Finding the pressure that gives NiPtSi (half-Heusler) a chosen lattice parameter a

Suppose we need the lattice parameter a of NiPtSi (half-Heusler) to be 5.501 Å, to within 0.004 Å. At which pressure does that happen? Calculations with PBEsol in Quantum ESPRESSO can tell us. Keep in mind that runs can only be done at the following settings: 0, 2.5, 5 and 10 GPa.

To begin, a run at 0 GPa yields 5.545 Å. So far the value is too high. Since pressure usually shortens the lattice parameters, the next setting should lie on the side this points to, so we try 2.5 GPa. It gives 5.522 Å. Next, we draw a straight line through the last two points. It meets the target near 4.8 GPa, so we run at 5 GPa, the closest setting, and get 5.500 Å. That is within the tolerance of the target, so the search is finished.